Question: which of 10 crystals of three elements has a mean nearest-neighbour distance of 2.6007 Å, within 0.0300 Å? The mean nearest-neighbour distance is calculated for one candidate at a time, with optB88-vdW in VASP. The mean atomic mass, already known, is listed for each candidate:

<table>
<tr><th>candidate</th><th>mean atomic mass (u)</th></tr>
<tr><td>NiCu2Bi (Heusler)</td><td>98.69</td></tr>
<tr><td>Ti2Co3Ir3 (R-3m)</td><td>106.15</td></tr>
<tr><td>Cu2PtIr (R3m)</td><td>128.60</td></tr>
<tr><td>BaZnO2 (Cmcm)</td><td>58.68</td></tr>
<tr><td>LaRhSn3 (I4mm)</td><td>119.59</td></tr>
<tr><td>Si4GeC3 (P3m1)</td><td>27.63</td></tr>
<tr><td>Pb2TeSe (R-3m)</td><td>155.24</td></tr>
<tr><td>PbTiO3 (P4mm)</td><td>60.61</td></tr>
<tr><td>ZrSiC2 (P6_3mc)</td><td>35.83</td></tr>
<tr><td>ZnPtGe2 (P-3m1)</td><td>101.43</td></tr>
</table>

For crystals of three elements, earlier results link a higher mean atomic mass with a larger mean nearest-neighbour distance in most cases. Candidates are picked with this in mind. The first calculation, for PbTiO3, gives 2.0083 Å. To bring the value up, LaRhSn3 is chosen (mean atomic mass 119.59 u, higher). Result: 2.7546 Å. Linear estimate: target at a mean atomic mass near 107.43 u. Of the remaining candidates, Ti2Co3Ir3 at 106.15 u comes closest. Result: 2.6348 Å. The last two results, joined by a straight line, point to a mean atomic mass of about 102.32 u. Taking ZnPtGe2, at 101.43 u, gives 2.5962 Å. It meets the target of 2.6007 Å. This is the crystal sought.